MoS2 (P6_3/mmc): biaxial strain in the (0001) plane required for a specified band gap

This search looks for the biaxial strain in the (0001) plane that brings the band gap of MoS2 (P6_3/mmc) to 0.75 eV, to within 0.01 eV, using PBE+D3(BJ) calculations in VASP. Runs are available only at the following settings: -3, -1.5, 0, +1.5 and +3 %.

The initial run is made at 0 % and gives 0.78 eV.

Too high, but a single run cannot show which way to move. The second run, at -1.5 %, yields 0.82 eV.

From the last two runs, a linear estimate places the target at about +1.1 %. At +1.5 %, the nearest setting available, the result is 0.75 eV.

With this result inside the tolerance, the workflow finishes after three runs.